Using LDA in GPAW, we will calculate the effective electron mass of 8 crystals of space group Fm-3m that contain oxygen one by one until we find one at 0.334 mₑ, allowing a deviation of 0.008 mₑ. As a preparation step, all crystal structures were relaxed with PBEsol. Here is the band gap of every candidate, taken from earlier calculations:

```
candidate  band gap (eV)
RbLiTa2O6          2.080
BaSrZr2O6          3.181
Ba2MgWO6           2.817
Ba2MgTeO6          1.952
SrCaSn2O6          1.443
CsLiTa2O6          2.003
NaLiTa2O6          2.206
Ba2LaAsO6          3.622
```

For crystals of space group Fm-3m that contain oxygen, earlier results show a common pattern: when the band gap is larger, the effective electron mass is mostly larger as well. Let's use that to pick candidates. Starting with CsLiTa2O6, the calculation yields 0.390 mₑ. That is too high, so next is a crystal with a smaller band gap: Ba2MgTeO6, at 1.952 eV. It gives 0.339 mₑ. That value is close enough to the target of 0.334 mₑ, and this crystal is the one the search was after. It took two runs.